The question is at which strain along [100] under uniaxial stress the maximum atomic spin moment of NbMnNiIr (Pmm2) comes to 2.46 μB, within 0.01 μB. It is settled by PBEsol calculations run in GPAW. Calculations are available at -1, -0.5, 0, +0.5 and +1 % and at no other settings.

A first calculation at +1 % yields 2.58 μB. The first run used an extreme setting and gave a value that is too high, so only settings on one side remain. Next is +0.5 %, which gives 2.55 μB.

A straight line through the last two runs reaches the target at about −1.00 %. The nearest available setting is −1 %, which gives 2.40 μB. By a straight line through the last two points, the target lies at about −0.40 %. The run at −0.5 %, the closest setting available, gives 2.46 μB. Target reached within the tolerance after four runs, so no further runs are needed.